At which biaxial strain in its plane does the minimum direct gap of PtSeS (single layer) come to 1.593 eV, within 0.010 eV? This was determined from PBE calculations in Quantum ESPRESSO. Calculations can be carried out at 0, +1, +2 and +3 % only.

The initial run was done at 0 % and yields 1.667 eV.

+1 % was taken next, giving 1.593 eV. This follows because the first run, made at an extreme setting, was too high, so only settings on one side were left.

The result is close enough to the target of 1.593 eV, and two runs were needed in total.